## Tuning the electron affinity of MoO3 (single layer) by biaxial strain in its plane

This search determines the biaxial strain in its plane that brings the electron affinity of MoO3 (single layer) to 5.889 eV, within 0.010 eV. Calculations use PBE0@PBE and are performed in GPAW. Structural relaxation was performed separately, with PBEsol. Runs are available only at the following settings: 0, +0.75, +1.5 and +3 %.

At 0 %, the calculated value is 6.051 eV.

The initial run, at the outermost available setting, gave a value that is too high. One side of the range is left. +0.75 % is tried next and yields 5.971 eV.

A straight line through the two most recent results crosses the target at approximately +1.52 %. Calculated at +1.5 %: 5.895 eV.

This meets the target within the tolerance, which concludes the search.